### Selecting from crystals of three elements by effective hole mass

The search covers 14 crystals of three elements. Sought: an effective hole mass of 1.38 mₑ within 0.04 mₑ, calculated with PBE+D3(BJ) in VASP, one candidate per run. Minimum direct gap of each candidate, from earlier calculations:

| candidate | minimum direct gap (eV) |
|---|---|
| Na3HI2 (P4/mmm) | 3.88 |
| CdSnO2 (Imma) | 1.00 |
| Hf3Se2S4 (P-3m1) | 1.33 |
| Sr2I3Br (P3m1) | 3.99 |
| InAgI4 (P2/m) | 0.86 |
| ScSbI6 (R3) | 2.14 |
| ZrHfI8 (P2) | 1.87 |
| Sb4Se3S3 (Pmc2_1) | 0.94 |
| CsMgBr3 (P6_3/mmc) | 4.19 |
| Pd3P2S8 (P-3m1) | 1.55 |
| Hf4TiS10 (C2/m) | 0.49 |
| Ca2BrCl3 (P3m1) | 5.28 |
| Si3As2O9 (P6_3/m) | 5.02 |
| ZrPbN2 (P3m1) | 0.98 |

Among crystals of three elements, those with a larger minimum direct gap have mostly had a larger effective hole mass in earlier results. The choice follows this trend. The first candidate, Sr2I3Br, gives 0.76 mₑ. Being below the target, this result points to a crystal with a larger minimum direct gap. Ca2BrCl3, whose minimum direct gap is 5.28 eV, gives 1.41 mₑ. That matches the target within tolerance. The search ends with this crystal.